CdO (rock salt): the biaxial strain in the (001) plane is sought at which the strain normal to the plane equals 2.2 % within 0.2 %. Runs use PBEsol in the unnamed code. The available settings are limited to -2, -1, +1 and +2 %.

At +2 % the result is −2.0 %.
Current result: too low. Because a crystal that is stretched in a plane usually gets thinner across it, the search moves to +1 %. Result: −1.0 %.
The last two runs, joined by a straight line, put the target near −2.2 %. The run at −2 %, the closest setting available, gives 2.2 %.
The target was 2.2 %. This result is within tolerance, and the search stops here.

All runs described above are listed below in the order performed.

| strain (%) | normal strain (%) |
|---|---|
| 2 | −2.0 |
| 1 | −1.0 |
| −2 | 2.2 |